At which share of Sc replaced by Al does the volume per atom of ScN (rock salt) come to 9.37 Å³ within 0.20 Å³? This was determined from a series of PBE calculations performed with VASP. Runs are available at 0, 25, 50, 75 and 100 % and at no other settings.

The first run, at 25 %, gives 10.91 Å³. As the result lies above the target and one point alone does not show which way to proceed, we tried 75 % next, obtaining 9.38 Å³. This lies within the tolerance, and the search ends here.